Selecting among crystals that contain tellurium by their minimum direct gaps

The aim is to find, among 11 crystals that contain tellurium, one with a minimum direct gap of 3.017 eV to within 0.080 eV. I compute the minimum direct gap for one candidate at a time using PBEsol in VASP 6.6.1.

For each candidate, earlier calculations provide the formation energy, which I list below.

| candidate | structure | formation energy (eV/atom) |
|---|---|---|
| NaLiCu2Te2 | P-3m1 | -0.4910 |
| CdPb2Te3 | C2 | -0.3208 |
| CdPb3Te3Se | Amm2 | -0.3625 |
| Na2Ga2Te3Se | Fmm2 | -0.6196 |
| Nb2Te2O9 | Fdd2 | -1.9528 |
| MgCdTe2 | I-42d | -0.5976 |
| BaTeO3 | P2_1/m | -2.0312 |
| Zn3CdTe4 | P-4m2 | -0.3859 |
| SrPtTeO6 | P312 | -1.5395 |
| LiGaTeS | Aem2 | -0.7442 |
| GaAgTeS | I2_12_12_1 | -0.3366 |

Among crystals that contain tellurium, a higher formation energy has mostly gone with a smaller minimum direct gap in earlier results, and I rely on this to choose among the candidates. A first calculation for CdPb3Te3Se yields 0.487 eV. Too low. A crystal with a lower formation energy comes next, namely Nb2Te2O9 at -1.9528 eV/atom, which gives 2.967 eV. The value agrees with 3.017 eV within the tolerance, so this crystal is the answer to the search.